This section determines the biaxial strain in the (001) plane that brings the density of Sr2ZrTiO6 (I4/m) to 5.211 g/cm³, to within 0.008 g/cm³, using PBE as implemented in VASP. Calculations are available only at the settings -0.75, 0, +0.75 and +1.5 %.

The initial run is made at 0 % and gives 5.161 g/cm³.

At this stage the value was too low. It is known that stretching a crystal usually lowers its density. The search therefore turned to -0.75 %, and the result was 5.215 g/cm³.

This meets the target of 5.211 g/cm³ within the tolerance, and the search concludes after two runs.